The target is a density of 13.1 g/cm³, within 0.3 g/cm³, and the candidates are 10 crystals that contain tungsten. Calculations with MACE-MPA-0 in MACE are run for one candidate after another.

The following table gives the mean atomic mass of every candidate, which is known in advance.

| candidate | mean atomic mass (u) |
|---|---|
| Zr2TiWSi4 (Pmm2) | 65.8 |
| Re2W (P-3m1) | 185.4 |
| NaW2S4 (P2/m) | 74.1 |
| WC (zinc blende) | 97.9 |
| Ta3W2C5 (Immm) | 97.1 |
| TaW3Si8 (I4/mmm) | 79.8 |
| FeW (Cmmm) | 119.8 |
| VW2N3 (Immm) | 76.8 |
| FeCoNiW (Cmme) | 89.3 |
| Nb2W3 (Fmmm) | 147.5 |

Among crystals that contain tungsten, a higher mean atomic mass has mostly gone with a higher density in earlier results. This trend guides the choice of candidates.

The first crystal to be calculated is TaW3Si8, and the result is 9.7 g/cm³.

The result is below the target. The search therefore moves to a crystal with a higher mean atomic mass, FeW (119.8 u), which gives 14.7 g/cm³.

From the last two points, a straight line predicts a mean atomic mass of roughly 107.0 u. The nearest remaining crystal is WC, with 97.9 u. It yields 13.0 g/cm³.

The search is complete after three runs, because this crystal matches the target within the tolerance.